The question for this entry: at which strain along [11-20] under uniaxial stress does the minimum direct gap of GaP (wurtzite) reach 1.306 eV, within 0.001 eV? We answer it with PBEsol calculations in VASP. Runs are possible only at -1, -0.5, 0, +0.5 and +1 %.

Our first setting is -1 %. It gives 1.309 eV. Because the first run already used an extreme setting and its value was too high, the search can only move in one direction. We tried -0.5 % next, which gives 1.306 eV. This is close enough to the target of 1.306 eV, and the search stops after two runs.